Matching a desired mean nearest-neighbour distance within a set of crystals that contain cobalt

We wish to identify which of 10 crystals that contain cobalt comes within 0.020 Å of a mean nearest-neighbour distance of 2.761 Å. Each candidate is calculated separately in GPAW 26.7.0 with PBE.

For every candidate the mean atomic mass is already known, as listed in the following table.

```
candidate     structure  mean atomic mass (u)
Mn3CoTe4          P-3m1                 91.77
CoNiRh4S8         F-43m                 56.12
Al2CoAu         Heusler                 77.47
ZrCo          CsCl type                 75.08
CoAgSi2          Pmn2_1                 55.74
MnFeCo2Ni4        P-4m2                 57.93
CoRu2         CdI2 type                 87.02
TiCo2       cubic Laves                 55.24
TiTaCo2Si2       P2_1/m                 67.14
Co3IrSi4             R3                 60.17
```

Among crystals that contain cobalt, a higher mean atomic mass has mostly gone together with a larger mean nearest-neighbour distance in earlier results. This helps us decide which candidate to try next.

The first candidate is Co3IrSi4, with a calculated mean nearest-neighbour distance of 2.351 Å. The result falls short of the target. Following the rule of thumb, we move to a higher mean atomic mass and calculate Mn3CoTe4, whose mean atomic mass is 91.77 u. The result is 2.749 Å. With this result we have found the crystal we were looking for, and no further candidates need to be examined.